Search over the biaxial strain in the (001) plane for RbRu4O8 (I4/m), target mean nearest-neighbour distance 2.0575 Å, tolerance 0.0020 Å. Method PBEsol, program VASP 6.6.1. Runs can be set up at 0, +1.2, +2.4 and +3.6 %. Intermediate settings are not possible.

First run at 0 %: 2.0251 Å. The value is too low. Stretching a crystal usually moves its atoms apart, so the search moves to +2.4 %, which gives 2.0469 Å. A linear estimate gives about +3.6 %. Run at +3.6 %, nearest possible: 2.0588 Å. That meets the target: at +3.6 %, 2.0588 Å, after three runs.